# The volume per atom of CdTe (zinc blende) as a function of strain along [001] under uniaxial stress

The question is at which strain along [001] under uniaxial stress the volume per atom of CdTe (zinc blende) reaches 34.43 Å³, within 0.01 Å³. Calculations with MS2 in GPAW answer it. Calculations are available only at 0, +1, +2 and +3 %, so the answer must be chosen from these settings.

At 0 %, the starting point, the result is 34.23 Å³. Because stretching a crystal usually gives it more volume, a value that is too low calls for a move to +1 %. That setting gives 34.30 Å³. A linear estimate places the target at about +2.9 %. At +3 %, the nearest available setting, the result is 34.43 Å³. This agrees with the target of 34.43 Å³ within the tolerance, so the search ends after three runs.